To find the strain along [001] under uniaxial stress at which the Fermi velocity of AlCoNiPt (Pmmm) is 2.43 ×10⁵ m/s, within 0.01 ×10⁵ m/s, I ran a series of calculations with LDA in VASP. For the structures, I took the ones previously relaxed with PBEsol. Runs are possible only at -2, -1, 0, +1 and +2 %, so that is the set of settings to choose from.

To begin with I tried +2 %, which gave 2.27 ×10⁵ m/s.
Since the starting run sat at the extreme end of the range and its result was already too low, the search could only move the other way. I tried +1 % next and got 2.30 ×10⁵ m/s.
The change was in the right direction, only too small, so I moved further to 0 %. That gave 2.34 ×10⁵ m/s.
On a straight line through the previous two points the target falls at about −2.3 %. Taking the nearest setting, −2 %, gave 2.43 ×10⁵ m/s.
Since this lies within the tolerance, the search was complete after four runs.